This section records a search among 10 crystals of space group P2_1/m for one with an effective hole mass of 1.16 mₑ, within 0.04 mₑ. Each candidate was calculated in turn with LDA in CP2K. The table below lists the minimum direct gap of each candidate, taken from earlier calculations.

```json
[
  {"candidate": "Ca3SO6", "minimum direct gap (eV)": 3.5},
  {"candidate": "Ge2SiN4", "minimum direct gap (eV)": 3.6},
  {"candidate": "SiGe", "minimum direct gap (eV)": 0.6},
  {"candidate": "VBiSe4", "minimum direct gap (eV)": 0.7},
  {"candidate": "Y2O3", "minimum direct gap (eV)": 2.6},
  {"candidate": "Al2SeS", "minimum direct gap (eV)": 1.6},
  {"candidate": "In2SeS", "minimum direct gap (eV)": 1.1},
  {"candidate": "Ag3SnP7", "minimum direct gap (eV)": 0.5},
  {"candidate": "Ge3P2N2", "minimum direct gap (eV)": 0.8},
  {"candidate": "ScSbTe2Se", "minimum direct gap (eV)": 0.7}
]
```

Among crystals of space group P2_1/m, earlier results show that those with a larger minimum direct gap mostly have a larger effective hole mass. I used this to guide the choice.

For the first candidate, In2SeS, the effective hole mass is 0.23 mₑ. Since the result is too low, the next candidate has a larger minimum direct gap. I chose Ge2SiN4 (3.6 eV), which gives 1.22 mₑ. A straight line through the last two results puts the target at a minimum direct gap of about 3.4 eV. Of the remaining candidates, Ca3SO6 comes nearest, at 3.5 eV. It gives 1.14 mₑ. This is the crystal sought, with a value that matches 1.16 mₑ within the tolerance.